This page records a search for the strain along [010] under uniaxial stress that brings the density of Sc2GeTe2Se2 (Imm2) to 5.417 g/cm³ (tolerance 0.004 g/cm³), using PBEsol in GPAW. Runs are possible at -1, -0.5, 0, +0.5 and +1 % and at no other settings.

I started at 0 %, which gives 5.399 g/cm³. The result so far is too low. Since stretching a crystal usually lowers its density, I moved to −0.5 %, which gives 5.420 g/cm³. The target of 5.417 g/cm³ is met within the tolerance, and the search stops.